Finding a crystal with a given band gap among crystals that contain aluminium

The task: find one of 11 crystals that contain aluminium whose band gap is 0.6 eV, within 0.1 eV. We calculate candidates one by one with LDA in GPAW 26.7.0.

Here is the mean nearest-neighbour distance of each candidate, as known from earlier calculations.

```json
[
  {"candidate": "SrLaTiAlO6", "structure": "F-43m", "mean nearest-neighbour distance (Å)": 2.04},
  {"candidate": "AlGaIn2As4", "structure": "Pmm2", "mean nearest-neighbour distance (Å)": 2.49},
  {"candidate": "TaAlSn2O6", "structure": "P4/mmm", "mean nearest-neighbour distance (Å)": 2.04},
  {"candidate": "Al3Cd5", "structure": "F222", "mean nearest-neighbour distance (Å)": 2.84},
  {"candidate": "Al4Sb2AsP", "structure": "Pmm2", "mean nearest-neighbour distance (Å)": 2.47},
  {"candidate": "Al6Cu", "structure": "R-3", "mean nearest-neighbour distance (Å)": 2.70},
  {"candidate": "AlAgRhRu", "structure": "F-43m", "mean nearest-neighbour distance (Å)": 2.62},
  {"candidate": "Al2GaAs3", "structure": "Cmc2_1", "mean nearest-neighbour distance (Å)": 2.44},
  {"candidate": "Ti4AlGeC2", "structure": "P-6m2", "mean nearest-neighbour distance (Å)": 2.25},
  {"candidate": "AlCuS2", "structure": "I-42d", "mean nearest-neighbour distance (Å)": 2.25},
  {"candidate": "AlInAs2", "structure": "P3m1", "mean nearest-neighbour distance (Å)": 2.48}
]
```

Earlier results for crystals that contain aluminium show that those with a larger mean nearest-neighbour distance mostly have a smaller band gap. We use this to guide the choice.

Al2GaAs3 goes first. It gives 1.2 eV. This is too high. So we pick a crystal with a larger mean nearest-neighbour distance: AlAgRhRu, with 2.62 Å. It gives 0.0 eV. A straight line through the last two results puts the target at a mean nearest-neighbour distance of about 2.53 Å. AlGaIn2As4 comes nearest among those left, with 2.49 Å. It gives 0.3 eV. The result lies below the target. The next candidate needs a smaller mean nearest-neighbour distance. We take Al4Sb2AsP (2.47 Å) and get 0.6 eV. So this crystal is the one we want. The search ends.